Si3Ge (R3m): adjusting thickness of a hydrogen-capped film with (11-20) faces to reach a set minimum direct gap

This search aimed to find the thickness of a hydrogen-capped film with (11-20) faces that brings the minimum direct gap of Si3Ge (R3m) to 1.26 eV, within 0.03 eV. All runs used r2SCAN in the unnamed plane-wave code. Only the settings 5.8, 7.8, 9.7 and 11.6 Å were available for the runs.

Starting at 5.8 Å, we obtained 1.72 eV. After the first run at the end of the range gave too high a value, the only settings left were on one side of it. We ran 9.7 Å next. The result was 1.25 eV. It lay within the tolerance, and the search stopped there.